Finding the biaxial strain in the (001) plane at which Li2AlGaO4 (C2/m) reaches a target volume per atom

Using UPET with PET-MAD-S 1.6, the search determines the biaxial strain in the (001) plane at which the volume per atom of Li2AlGaO4 (C2/m) equals 8.65 Å³, within a tolerance of 0.02 Å³. Runs are possible only at the following settings: 0, +1, +2 and +3 %.

The initial run is made at 0 % and returns 8.40 Å³.

It is known that stretching a crystal usually gives it more volume. With the value so far too low, the workflow continues on the side this indicates and calculates +2 %, which yields 8.65 Å³. With this, the target of 8.65 Å³ is met within the tolerance, and no further runs are needed.